**Pressure as a route to a target lattice parameter c in KNi2Se2 (I4/mmm)**

This search looks for the pressure at which the lattice parameter c of KNi2Se2 (I4/mmm) equals 12.838 Å, to within 0.040 Å. All runs are done with PBE in VASP. Only 0, 1.5, 3 and 4.5 GPa are possible as settings for the runs.

Starting at 0 GPa, the calculation gives 13.104 Å. The current result is too high, and pressure usually shortens the lattice parameters. The search therefore continues with 1.5 GPa, which gives 12.822 Å. That lies within the tolerance around the target of 12.838 Å. The search stops here. If one interpolates between the runs, exactly 12.838 Å falls at about 1.41 GPa.